For AlInAs2 (Cm), we look for the share of As replaced by P that gives a density of 4.602 g/cm³ within 0.050 g/cm³. Each run is a calculation with PET-OMAD-S in UPET 0.3.1. Each run must use one of the following settings: 0, 16.7, 50, 83.3 and 100 %.

The first run, at 0 %, gives 4.767 g/cm³. An initial value above the target, obtained at the limit of the range, left settings on only one side to try. Next was 50 %: 4.277 g/cm³.

According to a straight line through the last two points, the target lies at roughly 17 %. At 16.7 %, the nearest available setting, the value is 4.615 g/cm³. This result lies within the tolerance of the target, and the search ends here.